Screening crystals that contain calcium for a target formation energy

From a set of 16 crystals that contain calcium, a crystal with a formation energy of -0.547 eV/atom is sought, with a tolerance of 0.100 eV/atom. The formation energy is computed for one candidate at a time using PBE in VASP 6.6.1. For all candidates, the volume per atom has already been calculated. The values are collected below.

| candidate | structure | volume per atom (Å³) |
|---|---|---|
| Ca3GeP | Pm-3m | 31.3 |
| SrCaHfTiO6 | F-43m | 13.0 |
| Ca8ZnCuO10 | R-3m | 13.2 |
| CaZn2Ga2 | P4/nmm | 19.5 |
| NaCaIn3P4 | P-43m | 27.1 |
| Sr3CaSe4 | Cmmm | 30.1 |
| CaLi2PbO4 | I-42m | 13.0 |
| Ca2ZrTiO6 | P4/mmm | 13.0 |
| CaRuO3 | cubic perovskite | 12.0 |
| CaCdHg6S8 | P-42m | 27.4 |
| Na5SrCaP3 | I-4m2 | 26.0 |
| Ca2Zr2Se5S | Amm2 | 28.7 |
| CaSc2ZrO6 | R32 | 12.6 |
| CaCoP | I4_1md | 17.4 |
| Ca3Fe3Sb4 | Fdd2 | 23.9 |
| Ca2ZrPbO6 | P4/mmm | 14.7 |

The selection of candidates is guided by earlier results for crystals that contain calcium, in which a larger volume per atom mostly goes with a higher formation energy. The first calculation is carried out for Sr3CaSe4 and yields a formation energy of -2.046 eV/atom. Being below the target, this result points to a crystal with a larger volume per atom. Ca3GeP, whose volume per atom is 31.3 Å³, gives -0.590 eV/atom. With this result the search is complete after two runs. The crystal matches -0.547 eV/atom within the tolerance.